An effective hole mass of 0.20 mₑ, within 0.01 mₑ, is the target of this search among 14 crystals that contain cadmium. For each candidate, the effective hole mass is obtained from a separate LDA calculation in SIESTA. The following table lists the minimum direct gap of every candidate, as known from earlier calculations.

```
candidate       structure  minimum direct gap (eV)
Cd4TeSe2S              Cm                      0.5
CdPb3S4              R-3m                      0.5
Zn3Cd3Te5S             Cm                      0.7
Mg2Cd2TeSeS2         Amm2                      1.1
ZnCdHgS3             P3m1                      0.6
Cd4HgTe5             Imm2                      0.4
Cd2TeSe             P-4m2                      0.5
Cs2CdPbI6           Fm-3m                      1.5
Zn3Cd3Te5Se          P3m1                      0.3
CdS                P6_3mc                      1.2
CdTe          zinc blende                      0.7
MgCdHgTe3            P3m1                      0.5
BeCd2HgSe4           Pmm2                      0.5
BeCd2Se3             P3m1                      1.0
```

The choice of candidates is guided by earlier results for crystals that contain cadmium, in which a larger minimum direct gap mostly goes with a larger effective hole mass.

The search starts with Cs2CdPbI6, which gives 0.44 mₑ.

This result is above the target, so a crystal with a smaller minimum direct gap is taken next: Zn3Cd3Te5S, whose minimum direct gap is 0.7 eV. It gives 0.19 mₑ.

The target is thereby met within the tolerance, and this crystal is taken as the one looked for.